We ask at which biaxial strain in the (0001) plane the effective electron mass of Mo4Te7Se (P3m1) reaches 0.56 mₑ, within 0.02 mₑ. We answer this with LDA calculations in PySCF. All structures had been relaxed with r2SCAN+rVV10 before these calculations. Calculations are available only at -3.6, -2.4, -1.2 and 0 %.

We start at 0 %. This gives 0.78 mₑ. Starting from the end of the range gives a value that exceeds the target. All remaining settings lie on one side. The next choice is -2.4 %, giving 0.51 mₑ. The results at -2.4 % and 0 % bracket the target. The next run uses -1.2 %, between the two. This yields 0.56 mₑ. The search is complete after three runs, as this result lies within the tolerance.